At what pressure does Sb2TeSe2 (R-3m) reach a mean nearest-neighbour distance of 2.8566 Å, to within 0.0009 Å? To find out, we run HSE06+D3 calculations in VASP at several settings. The settings available for a run are 0, 0.5, 1 and 2 GPa, and nothing in between.

To begin, we calculate at 0.5 GPa. The result is 2.8517 Å.

So far the value is too low, and pressure usually brings the atoms closer together. That points to 0 GPa as the next setting, and it gives 2.8562 Å.

This is within the tolerance of the target, so the search stops here.